**Finding the share of As replaced by P that gives AlAs (zinc blende) the wanted volume per atom**

To find at which share of As replaced by P the volume per atom of AlAs (zinc blende) comes to 23.00 Å³, within 0.10 Å³, we ran calculations with r2SCAN in GPAW. Calculations can be run only at the following settings: 0, 25, 50, 75 and 100 %.

Starting at 75 %, the calculation gives 21.14 Å³. Since the result is too low and the direction is not known from a single run, we try 25 %. This gives 22.32 Å³.

The result moved toward the target but did not reach it. Continuing in the same direction, the run at 0 % gives 22.94 Å³. That result is close enough to 23.00 Å³, and the search stops.